At what biaxial strain in its plane does the mean nearest-neighbour distance of TaInPCl (single layer) come to 2.541 Å, give or take 0.001 Å? This search answers the question with PBE calculations run in GPAW. Runs are available at -1.5, 0, +1.5 and +3 % and at no other settings.

The search opens with a run at 0 %, which gives 2.533 Å.

The value obtained so far is too low. Since stretching a crystal usually moves its atoms apart, the next run uses +3 %, which gives 2.548 Å.

The linear estimate from the last two runs is about +1.6 %. The nearest setting we can use is +1.5 %, and it gives 2.541 Å.

The result is close enough to the target of 2.541 Å, and no further runs are needed.